Which biaxial strain in the (110) plane gives TiSiC2 (P-4m2) a volume per atom of 11.63 Å³, to within 0.01 Å³? PBEsol runs in VASP settle this. The accessible settings are limited to -2.4, -1.6, -0.8 and 0 %.

First run: -0.8 %, giving 11.57 Å³.

0 % is chosen next, because the value is too low and stretching a crystal usually gives it more volume. It gives 11.63 Å³.

The target 11.63 Å³ is met within the tolerance, and the search ends.